To find out which thickness of a film with (11-20) faces gives GaBN2 (P3m1) an electron affinity of 3.074 eV, within 0.030 eV, we carry out a series of r2SCAN+rVV10 calculations in VASP 6.6.1. The geometries used here come from an earlier relaxation with r2SCAN. Calculations are available only at the following settings: 4.3, 5.7, 7.2 and 8.6 Å.

Starting at 5.7 Å, the result is 3.165 eV. The value is above the target, but a single run does not show the direction, so we try 8.6 Å next and obtain 2.972 eV.

With the target enclosed by the results at 5.7 Å and 8.6 Å, we choose 7.2 Å between them and obtain 3.066 eV. This is close enough to 3.074 eV to end the search, which took three runs in total.